In this exercise, we search 10 crystals that contain phosphorus for one with an elastic constant C11 of 96.51 GPa, to within 4.00 GPa. Each candidate is calculated separately with SevenNet-0 in SevenNet 0.13.0. The following table shows the mean nearest-neighbour distance for all candidates, known from earlier calculations.

| candidate | structure | mean nearest-neighbour distance (Å) |
|---|---|---|
| Hf2TiP2O | I4/mmm | 2.33 |
| In3TlP4 | P3m1 | 2.58 |
| Al4AsP3 | P-43m | 2.40 |
| In4SbAsP2 | P-42m | 2.65 |
| AlGa2P3 | P3m1 | 2.38 |
| BaFe2AsP | I4mm | 2.46 |
| In6AsP5 | R3 | 2.58 |
| AlBPN | P3m1 | 1.78 |
| Ca3Ag3As2P | P-62m | 2.82 |
| GaB4AsP4 | R3m | 2.01 |

Among crystals that contain phosphorus, earlier results show the elastic constant C11 mostly falling as the mean nearest-neighbour distance rises: a larger mean nearest-neighbour distance usually means a lower elastic constant C11. This guides the search.

We start with In4SbAsP2. Its elastic constant C11 is 62.77 GPa.

Since we are below the target, we move to a smaller mean nearest-neighbour distance and try BaFe2AsP, with a mean nearest-neighbour distance of 2.46 Å. This gives 138.45 GPa.

The result is above the target. We therefore pick a crystal with a larger mean nearest-neighbour distance, In3TlP4 (2.58 Å), and get 95.42 GPa.

We are within the tolerance now, so the search stops here with this crystal after three runs.